The aim was a band gap of 1.217 eV for WS2 (P6_3/mmc), within 0.010 eV, by varying the pressure. Calculations used HSE06 in Quantum ESPRESSO. Structural relaxation had been done with PBE+D3(BJ) before these calculations. Only 0, 1, 2 and 3 GPa are available as settings for the runs.

The run at 0 GPa gives 1.363 eV.

Since the first run used an extreme setting and came out too high, the search could only continue in one direction. 2 GPa was next and gave 1.218 eV. The target was 1.217 eV, and this result is within the tolerance. The search ended after two runs.